The question for YScAl2O6 (P-3m1) is which biaxial strain in the (10-10) plane gives a volume per atom of 10.94 Å³ within 0.03 Å³. Runs with r2SCAN in VASP settle it. Runs are possible only at -2.4, -1.2, 0, +1.2 and +2.4 %, so the answer is limited to these settings.

We start at 0 % and obtain 11.05 Å³. So far the result is too high. It is known that stretching a crystal usually gives it more volume. This points to -2.4 % as the next setting, which yields 10.79 Å³. A straight line through the last two runs reaches the target at about -1.0 %. The nearest available setting is -1.2 %, which gives 10.92 Å³. With this, the target is met and the search is complete.